Control of maximum atomic spin moment in BaSrRu2O6 (Imm2) by pressure

At which pressure does the maximum atomic spin moment of BaSrRu2O6 (Imm2) come to 1.089 μB, within 0.010 μB? Calculations with PBEsol, performed in VASP 6.6.1, are used to answer this. Only the following settings can be evaluated: 0, 5, 10 and 20 GPa.

An initial run is made at 0 GPa and gives 1.170 μB. The first run used the setting at one end of the available range, and its result was too high. Only settings on one side therefore remain, and the next run uses 10 GPa. It gives 1.042 μB. A straight line through the last two runs reaches the target at about 6.3 GPa. The nearest available setting is 5 GPa, which gives 1.116 μB. Although the results for 5 GPa and 10 GPa enclose the target of 1.089 μB, neither lies within the tolerance, and no setting between them is available. The closest result is 1.116 μB, obtained with 5 GPa. A linear estimate puts the required setting at about 6.8 GPa.